### Finding the strain along [100] under uniaxial stress that gives FeCoNi (Imm2) a chosen density

Which strain along [100] under uniaxial stress gives FeCoNi (Imm2) a density of 8.543 g/cm³, within 0.007 g/cm³? To find out, we calculate the density with MACE-MPA-0 in MACE at several settings. We can carry out runs at -2, -1, 0, +1 and +2 % and at no other settings.

Our first calculation is made at +2 %. It gives 8.457 g/cm³.
So far the value is too low. Physics gives a clear hint here: stretching a crystal usually lowers its density. Following that hint, we move to +1 % and obtain 8.489 g/cm³.
A linear estimate from the last two runs puts the target near -0.7 %. The nearest setting we can use is -1 %, and it gives 8.559 g/cm³.
With the target between the values at -1 % and +1 %, the next setting is 0 %. There we find 8.523 g/cm³.
Linear interpolation between -1 % and 0 % suggests the target of 8.543 g/cm³ would be reached at about -0.6 %, but that is not one of the available settings. Neither -1 % nor 0 % lands within the tolerance. The closer one is -1 %, which gives 8.559 g/cm³.